Let's find the biaxial strain in the (001) plane at which the density of states near the Fermi level of ZrHfTa2Se8 (P2/m) hits 0.46 states/eV per atom, within 0.01 states/eV per atom. We use Quantum ESPRESSO with rev-vdW-DF2 for each run. The list of possible settings is short: 0, +1.5, +3 and +4.5 %. Nothing outside that list can be run.

We begin at +1.5 %, which gives 0.43 states/eV per atom. The value is below the target, and one point doesn't show us the direction. A second run at +3 % gives 0.46 states/eV per atom. This is close enough to 0.46 states/eV per atom, and we can stop after two runs.